# Finding the share of S replaced by Se that gives SiS2 (CdI2 type) a target density

The question here is at which share of S replaced by Se the density of SiS2 (CdI2 type) reaches 5.0 g/cm³, within 0.1 g/cm³. We answer it with LDA calculations in VASP 6.6.1. Runs can be done at 0, 25, 50, 87.5 and 100 %, but not at any setting in between or beyond.

Our starting point is 0 %, which gives 2.9 g/cm³. Starting at one end of the range gave a value below what we want. From here the search can only go one way, so we try 25 %. The result is 3.5 g/cm³. A straight line through the last two runs reaches the target at about 88 %. The nearest available setting is 87.5 %, which gives 4.8 g/cm³. From a straight line through the two latest results, the target should be reached at about 97 %. Running at 100 %, the nearest option, gives 5.0 g/cm³. That falls close enough to 5.0 g/cm³, and the search is done.